The aim here is to find the biaxial strain in the (001) plane at which Ba2TaFeO6 (P4/mmm) has a mean nearest-neighbour distance of 2.1609 Å, within 0.0010 Å. The mean nearest-neighbour distance was calculated with r2SCAN in VASP. Only the settings -1.6, -0.8, 0, +0.8 and +1.6 % are accessible in these calculations.

The first run, at 0 %, gives 2.1477 Å. Our value is too low. We know that stretching a crystal usually moves its atoms apart, so the next setting to try is +0.8 %, and it yields 2.1540 Å. The linear estimate based on the last two runs is about +1.68 %. At +1.6 %, the nearest setting available, the result is 2.1605 Å. That result lies within the tolerance, so the search stops after three runs.